Question: at which biaxial strain in the (001) plane does the band gap of GaIn3P4 (Pmm2) reach 0.77 eV, within 0.02 eV? Calculations with PBE+D3(BJ) in GPAW with local orbitals are used to answer it. All geometries come from an earlier relaxation with PBEsol. Only the following settings can be checked: -1.5, 0, +1.5 and +3 %.

At 0 %, the starting point, the result is 0.85 eV.

Since the value is too high and the direction is not yet known, a second run was made at +3 %. It gives 0.59 eV.

From the last two points, a linear estimate places the target at about +0.9 %. The run at +1.5 %, the closest setting, returns 0.76 eV.

Since this is within tolerance, the search ends after three runs.